Which of 12 crystals of space group P3m1 that contain nitrogen had a minimum direct gap of 1.518 eV, within 0.090 eV? To find out, we calculated the minimum direct gap of one candidate at a time, using r2SCAN in the unnamed code. As a first step, done beforehand, the crystal structures had been relaxed with PBEsol.

To guide the search, we used the mean atomic mass, which was already known for all candidates. The table below gives it.

```
candidate  mean atomic mass (u)
ScGa2InN4                    44
YGaN2                        47
Ga2InBN4                     40
ScAlGaN3                     31
YGa2InN4                     50
GaAlN2                       31
ScAl2InN4                    34
AlGaInN3                     42
ScB2N3                       18
AlB2N3                       15
YScInN3                      48
AlGa2BN4                     29
```

We used a trend seen in earlier results for crystals of space group P3m1 that contain nitrogen: those with a higher mean atomic mass mostly had a smaller minimum direct gap. This guided which candidate we picked. As the first candidate we took AlB2N3. The result was 5.438 eV. The result was above the target. We therefore picked YGa2InN4, with a higher mean atomic mass of 50 u, and got 1.136 eV. From a linear estimate through the last two points, the target lay near a mean atomic mass of 47 u. The nearest candidate left was YGaN2, with 47 u. Its result was 1.529 eV. This was the crystal we had been looking for, so the search stopped here.